Crystals of space group Immm that contain oxygen screened for a prescribed minimum direct gap

A minimum direct gap of 0.62 eV, within 0.10 eV, is the target of this search among 10 crystals of space group Immm that contain oxygen. For each candidate, the minimum direct gap is obtained from a separate r2SCAN calculation in VASP. Values of formation energy from earlier calculations are given for each candidate in the following table.

```
candidate  formation energy (eV/atom)
Sc2TaN3O                       -1.743
La2TaN3O                       -2.075
Y2TaN3O                        -2.008
HfTiSi2O8                      -3.143
Hf2TiO6                        -3.573
TaNbO5                         -3.012
Hf3SiO8                        -3.536
SrMg2O3                        -2.961
Zr4HfO10                       -3.767
Hf2GeO6                        -2.875
```

For crystals of space group Immm that contain oxygen, it is known from earlier results that a higher formation energy is mostly accompanied by a smaller minimum direct gap. This trend is used to select the next candidate.

For Sc2TaN3O, the first candidate, the calculated minimum direct gap is 0.46 eV. A lower formation energy is sought in the next candidate because the last result lies below the target. This leads to Y2TaN3O, with -2.008 eV/atom, which gives 0.58 eV. This crystal is therefore accepted as the one looked for, and the search is concluded.